# Screening crystals of space group P4/mmm by density of states near the Fermi level

Task: among 12 crystals of space group P4/mmm, find one with a density of states near the Fermi level of 0.527 states/eV per atom, within 0.020 states/eV per atom. I compute one candidate at a time, using revTPSS in VASP. All structures had been relaxed with r2SCAN first.

The mean atomic mass is known in advance for all candidates:

<table>
<tr><th>candidate</th><th>mean atomic mass (u)</th></tr>
<tr><td>Al5Pt</td><td>55.00</td></tr>
<tr><td>MnFe2PdPt2</td><td>110.53</td></tr>
<tr><td>MnFe2CoPt2</td><td>102.62</td></tr>
<tr><td>Hg2TeS</td><td>140.21</td></tr>
<tr><td>Al2TeS</td><td>53.41</td></tr>
<tr><td>TiAlBi2O6</td><td>58.88</td></tr>
<tr><td>Al3Mo</td><td>44.22</td></tr>
<tr><td>TaCo2Rh</td><td>100.43</td></tr>
<tr><td>Ga2TeS</td><td>74.78</td></tr>
<tr><td>TaVRu2</td><td>108.51</td></tr>
<tr><td>MnCoPt6</td><td>160.54</td></tr>
<tr><td>NbPb2BiO6</td><td>81.23</td></tr>
</table>

I rely on a trend seen in earlier results for crystals of space group P4/mmm: a higher mean atomic mass usually means a higher density of states near the Fermi level.

TaVRu2 comes first. It gives 0.941 states/eV per atom.

Too high. Moving to a lower mean atomic mass, the next choice is Al3Mo (44.22 u), which yields 0.523 states/eV per atom.

That matches 0.527 states/eV per atom, so the search ends here.